### Point defects in crystals that contain selenium: looking for a given change in volume per atom

This search goes through 11 point defects in crystals that contain selenium to find one with a change in volume per atom of 0.867 % within 0.090 %. Candidates are calculated one by one using PBE+D3(BJ) in VASP.

Earlier calculations give the distance to the site's neighbours for each of the candidates, as listed below.

\begin{tabular}{lrrr}
\hline
candidate & crystal structure & defect & mean distance to neighbours (Å) \\
\hline
MoSeS & P-3m1 & Sb-doped, cell of 36 atoms & 2.7198 \\
ScSbTe2Se & R3m & Bi-doped, cell of 35 atoms & 3.0075 \\
Ga4TeSe3 & P3m1 & P-doped, cell of 32 atoms & 2.3448 \\
HfSeS & P-3m1 & Ge-doped, cell of 24 atoms & 2.4822 \\
Se & P3\_221 & 1.85\% Te & 2.6282 \\
Pt2SnSe6 & C2/m & Te-doped, cell of 27 atoms & 2.6420 \\
ReMoSeS3 & P3m1 & P-doped, −3\% biaxial strain in the (0001) plane, cell of 24 atoms & 2.4508 \\
Sb2TeSeS & R3m & P-doped, −1.5\% biaxial strain in the (0001) plane, cell of 35 atoms & 2.8053 \\
ScVTe2Se2 & P-6m2 & P-doped, cell of 24 atoms & 2.3614 \\
GaSe & P6\_3/mmc & 25\% Bi, −0.8\% biaxial strain in the (0001) plane & 2.8092 \\
WMoSeS3 & P3m1 & Cl-doped, cell of 36 atoms & 2.5252 \\
\hline
\end{tabular}

The choice is guided by what earlier results show for point defects in crystals that contain selenium: where the distance to the site's neighbours is larger, the change in volume per atom is mostly larger as well.

First we calculate P-doped ScVTe2Se2 and get 0.770 %. Too low. We pick Ge-doped HfSeS, whose distance to the site's neighbours is larger at 2.4822 Å, and obtain -1.051 %. The result for Ge-doped HfSeS breaks the rule of thumb, a reminder that the distance to the site's neighbours is not the only factor. The search continues. To bring the result up, we choose Sb-doped MoSeS, whose distance to the site's neighbours of 2.7198 Å is larger. Its result is 0.900 %. This crystal meets the target of 0.867 % within the tolerance, so we stop after three runs.